**Determination of the pressure yielding a specified linear thermal expansion coefficient at 300 K for ScN (rock salt)**

The question is at which pressure the linear thermal expansion coefficient at 300 K of ScN (rock salt) comes to 6.47 ×10⁻⁶/K, within 0.06 ×10⁻⁶/K. It was answered by calculations with PBEsol using Quantum ESPRESSO 7.5. Runs are restricted to the settings 0, 1.5, 3 and 6 GPa.

A first run was made at 0 GPa and gave 7.61 ×10⁻⁶/K. With the first run placed at the end of the range and its value found to be too high, the settings on one side were excluded. The calculation at 3 GPa followed and gave 6.99 ×10⁻⁶/K.

A linear estimate from the last two runs places the target near 5.5 GPa. The run was made at 6 GPa, the closest setting available, and gave 6.45 ×10⁻⁶/K. The target of 6.47 ×10⁻⁶/K was thus met within the tolerance, and no further runs were made.